**The pressure required for a target volume per atom in HfI2F2 (Cmmm)**

A series of vdW-DF-C09 calculations with SIESTA was used to identify the pressure at which the volume per atom of HfI2F2 (Cmmm) comes to 29.976 Å³, within 0.080 Å³. Calculations are available only at the following settings: 0, 0.5, 1 and 1.5 GPa.

The first run, at 0 GPa, gives 30.651 Å³. Because pressure lowers the volume per atom, a value that is too high indicates on which side the target lies. The next run was therefore made at 0.5 GPa and yielded 30.021 Å³. The tolerance is thus satisfied, and the search terminates after two runs.